Using VASP 6.6.1 at the PBEsol level, I search for the strain along [001] under uniaxial stress that brings the minimum direct gap of SiO2 (I-42d) to 5.73 eV, with a tolerance of 0.01 eV. Only the settings -2, -1, 0, +1 and +2 % could be computed, so the answer has to be chosen from among them.

The initial run at +1 % gives a value of 5.76 eV. This is too high, and a single run does not show which direction to take, so I run a second calculation at 0 %. It gives 5.78 eV. From a linear estimate based on the last two runs, I expect the target near +2.5 %. I run the closest available setting, +2 %, and obtain 5.73 eV. This matches the target of 5.73 eV within the tolerance, so I stopped the search after three runs.